**Screening crystals that contain tin for a specified density**

Aim: to find which of 11 crystals that contain tin has a density of 4.3 g/cm³, within 0.1 g/cm³. The density is calculated with LDA in CP2K, one candidate at a time. The candidates with their known mean atomic mass are as follows.

\begin{tabular}{lrr}
\hline
candidate & structure & mean atomic mass (u) \\
\hline
Si8SnC & R3m & 35.54 \\
Ge3SnTe4 & R3m & 105.88 \\
Ge2SnAs & Pmm2 & 84.72 \\
MoSnSe2S2 & P3m1 & 72.79 \\
SiGe4SnN8 & Pm & 39.24 \\
Si5Sn3 & Amm2 & 62.07 \\
Ge2Sn & P3m1 & 87.99 \\
Sn2P2O7 & P2\_1/c & 37.40 \\
ZrSnTe & P4/nmm & 112.51 \\
AlCuSn & Fmmm & 69.75 \\
Si9Sn & I-4 & 37.15 \\
\hline
\end{tabular}

For crystals that contain tin, previous results show that the density is mostly higher where the mean atomic mass is higher. The next candidate is chosen with this in mind. Candidate 1: Si8SnC. Result: 3.2 g/cm³. The result falls short of the target. The next candidate therefore has a higher mean atomic mass: Si5Sn3 (62.07 u), which gives 4.3 g/cm³. This crystal is therefore the one sought, and no further candidates are examined.